At which biaxial strain in the (001) plane does the mean nearest-neighbour distance of MnSiN2 (Pna2_1) reach 1.8388 Å, within 0.0010 Å? Calculations with PBEsol in the unnamed code answer this. The data set covers 0, +1.2, +2.4 and +3.6 % and no other settings.

At 0 %, the first run gives 1.8180 Å. The last value was too low. It is known that stretching a crystal usually moves its atoms apart. The next run therefore uses +1.2 %, and the result is 1.8263 Å. The last step went the right way but not far enough. The next run is at +3.6 %, further on. It gives 1.8393 Å. This matches the target of 1.8388 Å within the tolerance. The search stops after three runs.